## Which of the crystals of three elements reaches the wanted minimum direct gap

This search goes through 15 crystals of three elements until one reaches a minimum direct gap of 3.31 eV within 0.10 eV. Calculations use PBEsol in PySCF 2.15.1, one candidate at a time. The mean atomic mass of each candidate is already known:

| candidate | structure | mean atomic mass (u) |
|---|---|---|
| Al2AsP | F-43m | 40 |
| Hf5GeN8 | F-43m | 77 |
| InAlN2 | P3m1 | 42 |
| AlIn2As3 | P3m1 | 80 |
| YGa3N4 | P-43m | 44 |
| LaAlO3 | P3m1 | 43 |
| BaLiBi | P-6m2 | 118 |
| Si2GeN4 | R3m | 26 |
| Al2InAs3 | I-4m2 | 66 |
| GaBN2 | P3m1 | 27 |
| CdHgS2 | Pmn2_1 | 94 |
| Al5SbAs4 | I-4m2 | 56 |
| K6ICl5 | Cmmm | 45 |
| AlBAs2 | R3m | 47 |
| Ga3AlN4 | Pm | 37 |

Previous results for crystals of three elements show mean atomic mass and minimum direct gap moving in opposite directions in most cases, with a higher mean atomic mass usually paired with a smaller minimum direct gap. This guides the selection. We start with LaAlO3. Its minimum direct gap comes out as 2.59 eV. That is too low, so a crystal with a lower mean atomic mass comes next: GaBN2, with a mean atomic mass of 27 u. It gives 3.33 eV. It is the crystal that was looked for, found after two runs.